**Finding the pressure that gives GePb4C3 (P-4m2) the wanted mean nearest-neighbour distance**

Using r2SCAN in VASP 6.6.1, we look for the pressure at which the mean nearest-neighbour distance of GePb4C3 (P-4m2) equals 2.341 Å to within 0.003 Å. Keep in mind that calculations are available only at 0, 2, 4 and 6 GPa, so the answer has to be one of these settings.

The calculation at 0 GPa comes out at 2.379 Å.

So far the result is too high. Recall that pressure usually brings the atoms closer together. Following that, we try 2 GPa next and obtain 2.359 Å.

From the last two runs, a linear estimate gives roughly 3.8 GPa. The closest available choice is 4 GPa, where we find 2.341 Å.

That is within the tolerance, which ends the search after three runs.

For reference, here are all the runs in the order they were carried out.

```
pressure (GPa)	mean nearest-neighbour distance (Å)
0	2.379
2	2.359
4	2.341
```